Which share of Al replaced by In gives Sc5Al3N8 (Cmm2) the band gap we want?

At which share of Al replaced by In does the band gap of Sc5Al3N8 (Cmm2) reach 1.36 eV, within 0.04 eV? I answer this with PBEsol calculations in VASP. You can choose among 0, 33.3, 66.7 and 100 %, since these are the settings at which runs can be done.

The first calculation is at 66.7 %. It gives 1.27 eV. The result falls short of the target, and a single run gives no direction. I therefore try 0 %, which yields 0.49 eV. Wrong direction. I therefore try 100 % on the opposite side, which gives 1.37 eV. This is within the tolerance of the target, so I stop here after three runs. An interpolation between the runs gives about 96.7 % for exactly 1.36 eV.